Searching films with (11-20) faces for a given ionisation energy

This brief searches 12 films with (11-20) faces for one whose ionisation energy is 6.045 eV, to within 0.200 eV. Each candidate is calculated in turn with r2SCAN, using VASP. The structures used here come from an earlier relaxation with PBEsol.

Earlier calculations give the band gap for every candidate, as shown in the table.

```
candidate,crystal structure,film,band gap (eV)
La2ScAlO6(11-20),R-3,8.3 Å,4.07
GaInSbP(11-20),P3m1,8.4 Å,1.16
GeSb2Se4(11-20),R-3m,7.6 Å,0.83
K4HgP2(11-20),R-3m,11.2 Å,0.94
SrCd2SbAs(11-20),–,"9 Å, As at the surface",0.86
SrCuSb(11-20),P6_3/mmc,8.9 Å,1.06
TiTl2F6(11-20),P-3m1,11.8 Å,3.94
ScInSO(11-20),–,"7 Å, O at the surface",1.54
Al2BiAs(11-20),R3m,8.5 Å,0.88
NiP2O6(11-20),P-31m,9.0 Å,2.38
AgHF2(11-20),R-3m,9.3 Å,2.18
Al2PN(11-20),R3m,8.6 Å,1.01
```

Within films with (11-20) faces, those with a larger band gap have mostly shown a higher ionisation energy in earlier results, and this guides the search.

Calculating GeSb2Se4(11-20) first gives an ionisation energy of 4.962 eV. Too low. A larger band gap should help, so ScInSO(11-20) (1.54 eV) comes next and yields 4.643 eV. Contrary to the rule of thumb, ScInSO(11-20) took the value further from the target. The band gap is clearly not all that counts, and the search continues. Since the value is too low, we turn to NiP2O6(11-20), with a larger band gap of 2.38 eV. The result is 7.795 eV. A linear estimate from the last two results places the target near a band gap of 1.91 eV. The closest remaining candidate is AgHF2(11-20) (2.18 eV), which yields 5.943 eV. The search is complete. The 5.943 eV found for AgHF2(11-20) lies within the tolerance.